# La2AlInSiGe (Imm2) with the strain along [100] under uniaxial stress varied to match a required transverse strain

We wanted to find the strain along [100] under uniaxial stress at which the transverse strain of La2AlInSiGe (Imm2) came to 0.462 %, within 0.050 %, and answered this with PBEsol calculations in VASP. Only -1.5, -0.75, +0.75 and +1.5 % were open to calculation, so the answer had to be chosen from among these values.

A first run was made at +0.75 %. It gave -0.229 %. At this stage the value was too low. It is known that a crystal that is stretched in one direction usually shrinks across it. The search therefore continued with -0.75 %, and the result was 0.239 %. The linear estimate from the last two runs was about -1.46 %. The closest setting available was -1.5 %, and it gave 0.486 %. This fell within the tolerance, so the search was complete after three runs.